**Searching crystals of four elements for a given effective hole mass**

We look among 14 crystals of four elements for one whose effective hole mass equals 0.80 mₑ to within 0.06 mₑ. Each candidate in turn receives a revTPSS calculation in VASP. The geometries rest on PBEsol, with which we relax each crystal before the calculations reported here.

The starting point is the band gap of each candidate, which earlier calculations supply as follows.

```
candidate    structure  band gap (eV)
Ga2InAsP2         Imm2            0.9
AlB2PN2           P3m1            0.5
Sc3GaIn2N6        P3m1            0.7
Sr4Ca4Ge3Sn         Pm            0.4
Li2ZrSiO5       P4/nmm            4.9
Ti2SnPbO6       P4/mmm            1.2
Sr2Ca2GeSn      Pmn2_1            0.3
YAlGa2N4            Pm            1.3
Mg3HgTe3Se         R3m            1.0
LaScBe2O5           Cc            4.4
ScAl2GaN4           Pm            3.0
Zn2Cd3Se2S3        R3m            1.3
Al3In2AsP4         R3m            1.4
SrHfAl2O6       P4/mmm            2.2
```

Earlier calculations on crystals of four elements reveal a trend: the crystals with a larger band gap mostly show a larger effective hole mass as well. The search follows this trend. We begin with Zn2Cd3Se2S3, which gives 0.29 mₑ. Since the result falls short of the target, the next candidate has a larger band gap. We take SrHfAl2O6 (2.2 eV) and find 0.81 mₑ. This is the crystal the search looks for, and the search ends after two runs.